### Searching crystals that contain bismuth for a wanted minimum direct gap

Which of 12 crystals that contain bismuth has a minimum direct gap of 4.76 eV, within 0.20 eV? To find out, we calculate the minimum direct gap with PBE0@PBE in GPAW 26.7.0, one candidate at a time. The structures themselves come from an earlier relaxation with PBE+D3(BJ), not from the method used for the properties.

The mean atomic mass is already known for every candidate and is listed in the table below.

| candidate | mean atomic mass (u) |
|---|---|
| Bi2Sb2Te3S3 (Cm) | 114.05 |
| BiBrO (P4/nmm) | 101.63 |
| Bi3SbTe6 (Cm) | 151.43 |
| Bi3SbS6 (R-3m) | 94.11 |
| BiTeCl (P6_3mc) | 124.01 |
| LiBiNF (R3m) | 62.23 |
| Bi2Sb2Se3S3 (Cm) | 99.46 |
| Bi3SbTe3Se3 (Pm) | 136.84 |
| InBiSe3 (P2_1/m) | 112.14 |
| TaBiF8 (Cmmm) | 54.19 |
| BiPF10 (P-1) | 35.83 |
| AgBiH4O4 (P2/m) | 38.49 |

Among crystals that contain bismuth, earlier results show that the minimum direct gap is mostly smaller when the mean atomic mass is higher. This guided which candidate we tried.

The first candidate is InBiSe3, and its minimum direct gap comes out as 1.41 eV. Since we are below the target, we look for a lower mean atomic mass. For BiPF10 it is 35.83 u, and the result is 4.80 eV. With this result the crystal meets the requirement, and the search stops.